A crystal with a chosen band gap, picked from crystals of space group P6_3/mmc

Question: which of 11 crystals of space group P6_3/mmc has a band gap of 5.08 eV, within 0.20 eV? The band gap is calculated with HSE06 in the unnamed code, one candidate at a time.

The table below gives the formation energy of every candidate. These values come from earlier calculations.

| candidate | formation energy (eV/atom) |
|---|---|
| YN | -1.739 |
| LaN | -1.343 |
| Li2CO3 | -1.813 |
| AlP | -0.424 |
| ScIn3C3 | 0.495 |
| LuIn3C3 | 0.464 |
| NaLiCO3 | -1.726 |
| ScAl3C3 | -0.487 |
| YIn3C3 | 0.438 |
| ScGa3C3 | -0.004 |
| Na2CO3 | -1.781 |

For crystals of space group P6_3/mmc, earlier results indicate that the band gap is mostly smaller where the formation energy is higher. The search uses this to decide which candidate to try.

The search starts with NaLiCO3. The result is 4.78 eV.

Below the target. A lower formation energy is needed, so Li2CO3 comes next, with -1.813 eV/atom. Its result is 5.77 eV.

Too high, so the search moves to a higher formation energy. YN has -1.739 eV/atom and gives 1.68 eV.

Too low. Next is a crystal with a lower formation energy, Na2CO3 at -1.781 eV/atom. Result: 4.99 eV.

That matches 5.08 eV. Search done after four runs.